The density of In2SbP (R3m) as a function of biaxial strain in the (0001) plane: work so far

At which biaxial strain in the (0001) plane does In2SbP (R3m) reach a density of 5.199 g/cm³, within 0.010 g/cm³? We settle this with PET-OMat-S calculations done in UPET. Only the settings -2, -1, 0, +1 and +2 % are available for runs.

Our first calculation was done at 0 %. It gives 5.060 g/cm³.

Our current value was too low. Physics helps here: stretching a crystal usually lowers its density. That fixes the side of the next setting, -2 %, and the run there gave 5.201 g/cm³. That result falls inside the tolerance, and the search ends after two runs.